### Determination of the strain along [0001] under uniaxial stress that yields a target volume per atom in Ta2Co9Mo (R-3m)

This section determines the strain along [0001] under uniaxial stress at which the volume per atom of Ta2Co9Mo (R-3m) equals 11.862 Å³ to within 0.010 Å³, using PET-OMat-S calculations in UPET. The set of settings at which runs are possible is limited to -1.6, -0.8, 0, +0.8 and +1.6 %.

Starting at -0.8 %, the calculation returns 11.775 Å³. The current value is too low. It is known that stretching a crystal usually gives it more volume. The search therefore moves to +0.8 %, which yields 11.883 Å³. The target is enclosed by the runs at -0.8 % and +0.8 %. A run at 0 %, which lies between them, gives 11.828 Å³. The available settings do not include one that reaches 11.862 Å³ within the tolerance. The results for the neighbouring settings 0 % and +0.8 % lie on either side of it, with +0.8 % the closer at 11.883 Å³. Linear interpolation between these results gives about +0.49 %.

The following table collects all runs described above, in chronological order.

```
strain (%)  volume per atom (Å³)
-0.8                      11.775
0.8                       11.883
0                         11.828
```